This search looks among 11 crystals that contain cadmium for one whose minimum direct gap equals 1.948 eV, within 0.100 eV. Candidates are calculated one after the other with HSE06 in the unnamed code. The calculations start from structures that were relaxed earlier with PBE.

Each candidate's mean atomic mass is already known. The table below lists these values.

| candidate | structure | mean atomic mass (u) |
|---|---|---|
| Zn4CdGeO6 | Cm | 45 |
| CdPbS2 | I4/mcm | 96 |
| Li2CdSiTe4 | I-4 | 83 |
| ZnCd4Te5 | Imm2 | 115 |
| Mg3CdGe4O8 | Pm | 38 |
| In4CdAs4S | R3m | 90 |
| Rb2Cd2I3Cl3 | P-4m2 | 88 |
| Cd3TeS2 | P3m1 | 88 |
| Cd4SiGeO8 | I-4 | 48 |
| MgCd2SnO4 | P4mm | 54 |
| V2Cd2O7 | C2/m | 40 |

In earlier results for crystals that contain cadmium, the minimum direct gap mostly falls as the mean atomic mass rises, so that a higher mean atomic mass goes with a smaller minimum direct gap. The candidates are chosen accordingly. For the first candidate, In4CdAs4S, the calculation gives 0.250 eV. Since the value is too low, a candidate with a lower mean atomic mass is chosen next. This is Cd4SiGeO8, whose mean atomic mass is 48 u, and its result is 2.923 eV. From the last two points, a straight line predicts a mean atomic mass of roughly 63 u. The nearest remaining crystal is MgCd2SnO4, with 54 u. It yields 1.913 eV. The search is complete after three runs, because this crystal matches the target within the tolerance.